The question here is which biaxial strain in the (001) plane sets the mean nearest-neighbour distance of AlGaAsN (Pmm2) to 2.120 Å, within 0.001 Å, and we answer it with PBE calculations in VASP. Only the settings 0, +0.75, +1.5 and +2.25 % are open to calculation.

The search begins at 0 %, where the result is 2.115 Å.

So far the result is too low, and stretching a crystal usually moves its atoms apart. The search therefore continues with +0.75 % and obtains 2.120 Å. This is close enough to the target of 2.120 Å, which ends the search after two runs.